The aim is to find the uniaxial strain along x at which the pressure of GaCuSe2 (chalcopyrite) reaches 1.2 GPa, within 0.1 GPa. This is determined by calculations with LDA in the unnamed plane-wave code. Calculations are available only at -3, -2.25, -1.5 and -0.75 %.

An initial calculation at -2.25 % resulted in 1.9 GPa.
Because stretching a crystal lowers the pressure in it, a result that is too high indicates on which side the next setting lies. -0.75 % was therefore run, giving 0.6 GPa.
A straight line through the last two runs reaches the target at about -1.44 %. The nearest available setting, -1.5 %, gave 1.2 GPa.
The target of 1.2 GPa is thereby met within the tolerance, and the search was stopped.